**Finding the strain along [111] under uniaxial stress at which AlSb (zinc blende) reaches a target minimum direct gap**

The task is to find the strain along [111] under uniaxial stress at which AlSb (zinc blende) has a minimum direct gap of 1.207 eV, to within 0.010 eV. Each run uses PBEsol in PySCF. The crystal structures had been relaxed with PBE before these calculations. Runs can only be done at -3, -2, -1 and 0 %. Nothing in between is available.

A first run at -2 % gives a value of 1.224 eV.

This is too high, and a single run does not show which way to go. A second run at -3 % gives 1.175 eV. The search ends without a setting inside the tolerance. 1.207 eV falls between the results for -3 % and -2 %. Closest: -2 %, with 1.224 eV. Interpolating linearly between the two gives roughly -2.3 %.